The aim is to establish, by r2SCAN+rVV10 calculations in VASP, the biaxial strain in the (0001) plane at which the density of states near the Fermi level of TaSe2 (R-3m) equals 0.498 states/eV per atom to within 0.003 states/eV per atom. Structural relaxation was carried out separately, with r2SCAN+D3(BJ), prior to these calculations. Only the settings -1.6, -0.8, 0, +0.8 and +1.6 % are available for calculation.

The first run, at 0 %, gives 0.531 states/eV per atom. Too high, and the direction is not yet known, so a second point was taken at -0.8 %, giving 0.507 states/eV per atom. The change was in the right direction but insufficient, so we went on to -1.6 %, which gives 0.491 states/eV per atom. No setting meets the tolerance. The target of 0.498 states/eV per atom lies between the results for -1.6 % and -0.8 %, which are neighbouring settings, but neither is close enough. The nearer is -1.6 %, at 0.491 states/eV per atom. A straight line between the two results reaches the target at about -1.25 %.